### The biaxial strain in the (0001) plane at which Zn2TeSe (R3m) reaches a set in-plane stress

The task is to find the biaxial strain in the (0001) plane at which the in-plane stress of Zn2TeSe (R3m) reaches 2.679 GPa, within 0.300 GPa. Calculations with PET-MAD-S 1.6 in UPET 0.3.1 answer this. Calculations are available only at -2.4, -1.2, +1.2 and +2.4 %.

At -2.4 %, the first run gives -2.829 GPa.

A result that is too low calls for a change of setting. The change is chosen because more stretching needs more tensile stress. +1.2 % is taken next. It yields 1.312 GPa.

The last two runs define a straight line. It meets the target at about +2.4 %. The next run is at +2.4 %, the nearest available setting, and gives 2.479 GPa.

This value is close enough to the target. The search is complete.